The aim here is to find the biaxial strain in the (0001) plane at which Li2NbBiO6 (R3) attains a density of 5.80 g/cm³, to within 0.01 g/cm³. The answer comes from calculations with PBEsol, run in VASP. Within this study, a crystal can be computed at -3, -2, -1 and 0 % only.

A first calculation at -3 % yields 6.09 g/cm³.

It is well established that stretching a crystal usually lowers its density. As the current result was too high, the setting -2 % was the sensible next choice, and it returned 5.99 g/cm³.

Drawing a straight line through the last two points places the target near -0.1 %. The run is made at 0 %, the nearest possible setting, and returns 5.80 g/cm³.

With this result inside the tolerance, the search is complete after three runs.